The question is which biaxial strain in the (001) plane brings the minimum direct gap of AlN (rock salt) to 5.74 eV, within 0.02 eV. Calculations with WC in SIESTA 5.4.2 answer it. Runs are possible only at -3.6, -2.4, -1.2 and 0 %.

At 0 %, the first result is 5.62 eV.

The first setting lay at the edge of the range. The resulting value was too low. The search could only continue in one direction. It continued with -1.2 %. The value there is 5.75 eV.

This meets the target of 5.74 eV within the tolerance. The search stops after two runs.